The aim is to find the strain along [1-100] under uniaxial stress at which WMoTeSe3 (P3m1) has a volume per atom of 21.233 Å³, within 0.040 Å³. The volume per atom is calculated with rev-vdW-DF2 in VASP. Calculations are available only at -4.5, -3, -1.5 and 0 %.

The first run, at 0 %, gives 21.694 Å³. The value so far is too high. Since stretching a crystal usually gives it more volume, the next setting is -3 %, which gives 21.302 Å³. The last step went in the right direction but not far enough, so the next run is at -4.5 %. It gives 21.114 Å³. No setting meets the target. The target lies between the results for the neighbouring settings -4.5 % and -3 %, but neither is within the tolerance. The closest is -3 %, with 21.302 Å³. Linear interpolation between the two results reaches 21.233 Å³ at about -3.6 %.

Below, the runs described in this section are listed in the order of execution.

| strain (%) | volume per atom (Å³) |
|---|---|
| 0 | 21.694 |
| -3 | 21.302 |
| -4.5 | 21.114 |